The search covers 13 crystals that contain iron, with a target Debye temperature of 305 K and a tolerance of 4 K. The Debye temperature of one candidate at a time is calculated with EAM in LAMMPS 22 Jul 2025. Earlier calculations give the following values of mean nearest-neighbour distance for the candidates.

```
candidate	structure	mean nearest-neighbour distance (Å)
FeCo2Pd3	Cm	2.5863
Fe2Ni2PdPt3	Pmm2	2.5693
FeNi2Pd	Pmm2	2.5284
FeCu3	Cu3Au type	2.5646
Fe2CoNi4Pd	P4/mmm	2.5160
Fe9CoPd2	P4/mmm	2.4905
Fe2NiPt5	I4/mmm	2.6568
Fe5CoNi4	C2/m	2.5115
Fe2Co3Ni2Pt7	P4mm	2.6041
Fe7PdPt8	Cmmm	2.6041
Fe5Ni	P-3m1	2.5363
Fe3Pd5	Pm	2.6166
Fe7Cu	Fm-3m	2.5654
```

Earlier results for crystals that contain iron show that a larger mean nearest-neighbour distance mostly comes with a lower Debye temperature. This trend guides the choice of candidates.

The search starts with Fe5CoNi4, which gives 362 K. Too high. Moving to a larger mean nearest-neighbour distance, the next candidate is Fe2Ni2PdPt3 (2.5693 Å), with a result of 277 K. A straight line through the last two results puts the target at a mean nearest-neighbour distance of about 2.5503 Å. Of the remaining candidates, Fe5Ni comes nearest (2.5363 Å) and gives 307 K. This crystal therefore meets the criterion, and the search stops after three runs.